# Target mean nearest-neighbour distance for Pt3Te4 (R-3m): a scan over pressure

We seek the pressure for which the mean nearest-neighbour distance of Pt3Te4 (R-3m) equals 2.6474 Å within 0.0004 Å. The calculations are done with r2SCAN using VASP. Only the settings 0, 0.5, 1 and 2 GPa were available for the runs.

A first calculation at 0 GPa returns 2.6484 Å.

The value obtained so far is too high. Since pressure usually brings the atoms closer together, the search moves to 0.5 GPa. This run gives 2.6462 Å.

The settings 0 GPa and 0.5 GPa are neighbours, and their results bracket the target of 2.6474 Å. Both results miss the tolerance. The closest result, 2.6484 Å, comes from 0 GPa. Interpolating linearly between the two gives an estimate of about 0.23 GPa.